One candidate at a time, vdW-DF-cx calculations in VASP give the volume per atom of 12 crystals of two elements, until one reaches 25.41 Å³ within 0.70 Å³.

The table below gives the known mean atomic mass for every candidate.

```
candidate    structure  mean atomic mass (u)
SmS        zinc blende                 91.21
ScF3         ReO3 type                 25.49
GaS           P6_3/mmc                 50.89
BAs        zinc blende                 42.87
HgTe       zinc blende                164.09
HgSe       zinc blende                139.78
InPd         rock salt                110.62
CsMg3             Pmm2                 51.46
FeI2         CdI2 type                103.21
TaS2         CdI2 type                 81.69
MgS           wurtzite                 28.18
HgS        zinc blende                116.33
```

In crystals of two elements, the volume per atom is mostly larger when the mean atomic mass is higher, as earlier results show. The search uses this trend to pick candidates.

The first run, for ScF3, yields a volume per atom of 16.51 Å³. The result is too low, so the next candidate has a higher mean atomic mass: TaS2, with 81.69 u. It gives 18.81 Å³. To raise the result, the search moves to a higher mean atomic mass, choosing HgS (116.33 u). Its result is 25.89 Å³. The value meets the target 25.41 Å³ within the tolerance, so this crystal is the result of the search.